Finding the strain along [0001] under uniaxial stress that gives GeC (P6_3/mmc) a chosen band gap

The aim here is to find the strain along [0001] under uniaxial stress at which GeC (P6_3/mmc) has a band gap of 0.30 eV, within 0.02 eV. The band gap was calculated with LDA in Elk. The crystal structures used here had been relaxed beforehand with r2SCAN+rVV10. The setting can take only the values -3.6, -2.4, -1.2 and 0 %, and no other values were available for the calculations.

At 0 %, the first calculation yields 0.43 eV. Because the first run was made at an extreme setting and its value came out too high, the search can move in one direction only. With −2.4 %, the result is 0.26 eV. Since the target falls between the values at −2.4 % and 0 %, we chose −1.2 %, which lies between them. This gives 0.35 eV. None of the settings reaches the target of 0.30 eV within the tolerance. It lies between the results for the neighbours −2.4 % and −1.2 %. Of these, −2.4 % is closer, giving 0.26 eV, and a straight line between the two results reaches the target at about −1.9 %.